## Finding the biaxial strain in the (001) plane at which La5Si5I3 (C2/m) reaches a given volume per atom

Problem: find the biaxial strain in the (001) plane for which the volume per atom of La5Si5I3 (C2/m) equals 28.8 Å³ within a tolerance of 0.1 Å³. Calculations use PET-OMat-S in UPET 0.3.1. Consider only -3, -2, -1 and 0 %, since runs at any other setting are not possible here.

We begin at -3 % and obtain 28.5 Å³. The current result is too low. It is known that stretching a crystal usually gives it more volume. The search therefore moves to -1 %, which gives 29.1 Å³. A straight line through the last two runs reaches the target at about -2.0 %. The nearest available setting is -2 %, which gives 28.8 Å³. This lies within the tolerance, and the search ends.